Finding the biaxial strain in the (0001) plane for a set volume per atom in ScBO3 (R-3c)

The search varies the biaxial strain in the (0001) plane until the volume per atom of ScBO3 (R-3c) matches 10.54 Å³ within 0.02 Å³, using PBE in VASP. Runs are possible at 0, +1.2, +2.4 and +3.6 % only.

Starting at +3.6 %, the calculation gives 10.67 Å³. The current value is too high. It is known that stretching a crystal usually gives it more volume. This points the search to +1.2 %, and the run there gives 10.42 Å³.

A straight line through the last two runs reaches the target at about +2.4 %. The nearest available setting is +2.4 %, and it gives 10.54 Å³. This lies within the tolerance, so the search stops here.